### A search among crystals that contain germanium for a prescribed band gap

Among 12 crystals that contain germanium, a crystal is sought whose band gap equals 3.54 eV to within 0.10 eV. Candidates are calculated one after the other with PBEsol+D3 in SIESTA. The calculations were performed on structures relaxed beforehand with PBEsol. The table below lists the candidates together with their mean atomic masses, which are already known.

```
candidate     structure  mean atomic mass (u)
Ge5PbC6            P3m1                    54
GeO2                 P1                    35
Li2GeO3          Cmc2_1                    22
Ge3Sn              P3m1                    84
SiGe5N8            R-3m                    36
Cs2Ge2Br3Cl3      P-4m2                    76
Ge2CO6             C222                    28
SiGe2SnO8          Immm                    35
Si3GeO8              P1                    24
SiGeO4           P2_1/c                    27
Ge3N4             Fd-3m                    39
Si2GeSnO8          Cmm2                    31
```

Within crystals that contain germanium, earlier results show a smaller band gap mostly accompanying a higher mean atomic mass, which guides the selection.

The first crystal calculated is Cs2Ge2Br3Cl3, with the result 0.41 eV. As the value falls short of the target, the next candidate is chosen with a lower mean atomic mass. This is GeO2 (35 u), which yields 3.60 eV. The search is complete, since this crystal meets the target, 3.54 eV.